Which of 14 films with (11-20) faces has an electron affinity of 3.672 eV, within 0.050 eV? The electron affinity is calculated for one candidate at a time. The calculations use PBE in GPAW 26.7.0.

For each candidate, the band gap has already been calculated. The values are collected below.

| candidate | crystal structure | film | band gap (eV) |
|---|---|---|---|
| KSbO3(11-20) | R-3 | 11.0 Å | 2.3 |
| AlGaAsN(11-20) | R3m | 7.2 Å | 0.4 |
| TiSiC2(11-20) | P6_3mc | 8.0 Å | 0.9 |
| ZnSnAsP(11-20) | R3m | 4.1 Å | 1.1 |
| Ag2BrCl(11-20) | R-3m | 4.1 Å | 2.9 |
| InCuSe2(11-20) | R3m | 6.2 Å | 0.4 |
| PbSnS2(11-20) | R-3m | 8.4 Å | 1.1 |
| Ge3C(11-20) | P3m1 | 7.3 Å | 0.2 |
| Ge3Sn(11-20) | R3m | 8.5 Å, H-capped | 0.7 |
| BaSnF6(11-20) | R-3 | 3.8 Å | 5.5 |
| Cd3SeS2(11-20) | P3m1 | 8.5 Å | 1.5 |
| AlIn2As2P(11-20) | P3m1 | 6.3 Å | 0.6 |
| CrAuO2(11-20) | R-3m | 4.6 Å | 0.2 |
| BePdF6(11-20) | R-3 | 9.6 Å | 0.4 |

Earlier results cover films with (11-20) faces. In them, the electron affinity is mostly smaller where the band gap is larger. This helps decide which candidate to try. KSbO3(11-20) is calculated first. The result is 3.977 eV. The result is above the target. A crystal with a larger band gap is needed. Ag2BrCl(11-20) has a band gap of 2.9 eV, and it gives 3.687 eV. This is the crystal we were looking for.